Candidates: 13 crystals of four elements. Wanted: a formation energy of -3.587 eV/atom, tolerance 0.100 eV/atom. The formation energy is computed candidate by candidate with LDA in the unnamed plane-wave code. The mean atomic mass is already known for every candidate:

```
candidate    structure  mean atomic mass (u)
Li3PSe3S            Cm                 40.10
Be2Cd2HgTe5        R3m                108.14
Ca2HfSnO6         C2/m                 47.34
Ga3InSbP3          R3m                 67.33
TaPb2BiO6         I4/m                 90.03
TiMoPb2O6         I4/m                 65.42
YBiTeO2           I4mm                 91.50
SrCaZr2O6       P4/mmm                 40.61
In2CdSnO6        P-6m2                 55.68
Hf3W3C5N          P31m                 96.75
ZrSnSe2S2         P2/m                 72.00
Ba2PbBiO6         C2/m                 78.68
TiAl2BiO6       P4/mmm                 40.68
```

Guide for this search: among crystals of four elements, those with a higher mean atomic mass mostly have a higher formation energy. This comes from earlier results. First: Ga3InSbP3. Result: -0.229 eV/atom. The result is above the target. SrCaZr2O6 has a lower mean atomic mass (40.61 u) and is tried next. It gives -3.520 eV/atom. This is the crystal the search was for. The search ends.